Which of the films with (100) faces has the wanted ionisation energy?

We looked for a crystal among 10 films with (100) faces whose ionisation energy is 5.2 eV, with a tolerance of 0.2 eV. Each candidate was calculated in turn with PBE in SIESTA. For the crystal structures we relied on a previous relaxation done with r2SCAN.

We start from the band gaps of the candidates, which were calculated before:

| candidate | crystal structure | film | band gap (eV) |
|---|---|---|---|
| HfTiO4(100) | Pmma | 7.8 Å | 2.371 |
| Cs2S3(100) | Cmc2_1 | 11.4 Å | 1.542 |
| LaScAl2O6(100) | Imm2 | 8.0 Å | 3.059 |
| Zn5TeSe2S2(100) | Imm2 | 6.0 Å | 1.821 |
| ZrGeO4(100) | Cmmm | 9.8 Å | 0.517 |
| KHF2(100) | I4/mcm | 13.7 Å | 7.213 |
| Rb2SiI5Br(100) | I4mm | 15.8 Å | 0.421 |
| LaTaSiGeO8(100) | I-4m2 | 6.9 Å | 2.905 |
| Sr4CoCuN4(100) | C2/m | 6.2 Å | 0.156 |
| YSc4N5(100) | C2/m | 18.8 Å | 0.289 |

Among films with (100) faces, earlier results show that a higher ionisation energy is mostly found where the band gap is larger. This guided our choice. The first candidate is Sr4CoCuN4(100), and its ionisation energy comes out as 1.4 eV. That falls short of the target. Moving to a larger band gap, we tried LaScAl2O6(100) at 3.059 eV, which gives 6.1 eV. A straight line through the last two results puts the target at a band gap of about 2.503 eV. Of the candidates left, HfTiO4(100) comes nearest (2.371 eV), and it gives 6.6 eV. This goes against the rule of thumb: HfTiO4(100) takes us further from the target. Clearly the band gap does not decide everything, so we continued. To bring the value down, the search turns to Rb2SiI5Br(100), which has a smaller band gap of 0.421 eV. Its result is 5.4 eV. This matches 5.2 eV within the tolerance, so the search is over.